The question is which of 11 crystals of space group P-4m2 has an effective electron mass of 0.46 mₑ, within 0.01 mₑ. I calculated the effective electron mass for one candidate at a time, with SCAN in VASP. I looked up the minimum direct gap for each candidate in earlier calculations. The table below lists them.

```
candidate  minimum direct gap (eV)
AlInAs2                      1.079
Al2SbAs                      0.966
ScInN2                       2.221
ZrHfO4                       4.948
Al3InSb4                     1.199
AlB3N4                       4.011
ZnBeS2                       3.627
Y2AlInN4                     1.228
InBN2                        1.077
NaMgCuTe2                    1.434
MgZnO2                       2.463
```

Earlier results tell us something about crystals of space group P-4m2. When the minimum direct gap is larger, the effective electron mass is mostly larger too. I relied on that.

InBN2 came first. Its effective electron mass is 0.18 mₑ.

The result is below the target. I moved to a crystal with a larger minimum direct gap, MgZnO2 with 2.463 eV. It comes out at 0.29 mₑ.

From the last two runs, a linear estimate gives a minimum direct gap of roughly 4.605 eV. ZrHfO4 has 4.948 eV, the nearest of those left. The result is 0.88 mₑ.

The last two results, on a straight line, reach the target at a minimum direct gap near 3.179 eV. Among the candidates left, ZnBeS2 is nearest with 3.627 eV. It comes out at 0.41 mₑ.

A straight line through the last two points suggests a minimum direct gap of about 3.768 eV. So I took AlB3N4, at 4.011 eV, the closest remaining match. That gives 0.46 mₑ.

This is the one. The search among the crystals stops here.